This part looks for a crystal among 13 films with (010) faces whose ionisation energy is 5.36 eV, with a tolerance of 0.07 eV. Candidates are calculated one after the other with PBE, using VASP 6.6.1.

The table below lists the mean nearest-neighbour distance of each candidate, taken from earlier calculations.

| candidate | crystal structure | film | mean nearest-neighbour distance (Å) |
|---|---|---|---|
| AlGa5P6(010) | Cm | 11.7 Å | 2.361 |
| Zn2SnO4(010) | Pbam | 4.9 Å | 1.948 |
| Zn2Cd3TeSe4(010) | Cm | 4.3 Å | 2.512 |
| MgZn2O3(010) | Imm2 | 9.8 Å | 1.946 |
| In3SbP2(010) | Imm2 | 13.1 Å | 2.618 |
| TiO2(010) | Pbca | 9.3 Å | 1.851 |
| TiSnPb2O6(010) | Amm2 | 4.0 Å | 1.994 |
| In2O3(010) | Pbcn | 5.6 Å | 2.105 |
| Na2MnCl4(010) | Pbam | 18.1 Å | 2.593 |
| Al5GaSb6(010) | Cm | 19.8 Å | 2.688 |
| Na3Ag2F5(010) | Immm | 9.7 Å | 2.384 |
| Na2Te(010) | Pnma | 7.2 Å | 3.029 |
| LaSi(010) | Pnma | 4.0 Å | 2.694 |

Earlier results for films with (010) faces show that those with a larger mean nearest-neighbour distance mostly have a lower value of the ionisation energy. This was used to guide the choice of candidates.

1. For the first candidate, Zn2SnO4(010), the calculated ionisation energy is 6.13 eV.
2. This is too high, so the next candidate has a larger mean nearest-neighbour distance: In2O3(010), with 2.105 Å. It gives 6.26 eV.
3. With In2O3(010), the value moved away from the target instead of closer, which shows that the mean nearest-neighbour distance does not decide everything. The search therefore continues. Since the result is above the target, a crystal with a larger mean nearest-neighbour distance is chosen next. This is AlGa5P6(010), whose mean nearest-neighbour distance is 2.361 Å, and it gives 5.41 eV.

This matches the target of 5.36 eV within the tolerance, so the search among the crystals ends here.